**Finding the biaxial strain in the (010) plane that gives Cu2AuPd6Sn3 (Pmmm) a set volume per atom**

The question is which biaxial strain in the (010) plane brings the volume per atom of Cu2AuPd6Sn3 (Pmmm) to 15.47 Å³, within 0.01 Å³. Each run uses PBEsol in the unnamed plane-wave code. Runs can be made at -2.25, -1.5, -0.75 and 0 % and at no other settings.

A first calculation at 0 % yields 15.54 Å³. Because stretching a crystal usually gives it more volume, a value that is too high points to −1.5 %. That setting gives 15.39 Å³. The last two runs, joined by a straight line, point to about −0.70 %. −0.75 % is the closest available and gives 15.47 Å³. That meets the target of 15.47 Å³ within tolerance. The search stops here, after three runs.

Table of runs, in order of execution:

```json
[
  {"strain (%)": 0, "volume per atom (Å³)": 15.54},
  {"strain (%)": -1.5, "volume per atom (Å³)": 15.39},
  {"strain (%)": -0.75, "volume per atom (Å³)": 15.47}
]
```